**InTe (rock salt): the pressure that gives a wanted lattice parameter a**

At which pressure does the lattice parameter a of InTe (rock salt) reach 6.1462 Å, within 0.0100 Å? Calculations with r2SCAN in the unnamed plane-wave code answer this. No setting other than 0, 2, 4, 6 and 8 GPa can be run.

The run at 8 GPa comes first and gives 5.9724 Å. 4 GPa is run next, because the value is too low and pressure usually shortens the lattice parameters. It gives 6.0812 Å.

A linear estimate from the last two runs puts the target at about 1.6 GPa, so we run the closest setting, 2 GPa, and get 6.1471 Å. That matches 6.1462 Å within tolerance, so the search stops here, after three runs.